Let's find a crystal among 12 crystals that contain titanium whose maximum zone-centre phonon frequency without LO shift is 416 cm⁻¹, within 30 cm⁻¹. We run SevenNet with SevenNet-0 on one candidate at a time. We start from what earlier calculations tell us about the mean nearest-neighbour distance of each candidate:

| candidate | structure | mean nearest-neighbour distance (Å) |
|---|---|---|
| HfTi4N4 | I4/m | 2.0809 |
| HfTiPb2O6 | Fm-3m | 2.1702 |
| SrTi2SnO6 | P4/mmm | 2.1330 |
| TiCoNiSi6 | P3m1 | 2.3260 |
| Y2TiAlO6 | P4/mmm | 2.0301 |
| Zr6TiTe2 | P-62m | 2.8986 |
| Ti2TaSi2 | P4/mbm | 2.5145 |
| Ti2AlAgO6 | P4/mmm | 2.0546 |
| Ti2MnOs | Heusler | 2.6384 |
| TiTaW2 | Heusler | 2.7764 |
| Sc3Ti2N3O4 | I-4m2 | 1.9954 |
| LaTiRuSnO6 | F-43m | 2.1298 |

Earlier results give a useful rule for crystals that contain titanium: where the mean nearest-neighbour distance is larger, the maximum zone-centre phonon frequency without LO shift is mostly lower. We let this guide the choice.

We start with Sc3Ti2N3O4, and its maximum zone-centre phonon frequency without LO shift comes out as 882 cm⁻¹. The result exceeds the target, so a larger mean nearest-neighbour distance is needed. Ti2TaSi2 has 2.5145 Å and gives 413 cm⁻¹. That settles it: this is the crystal we were looking for, found after two runs.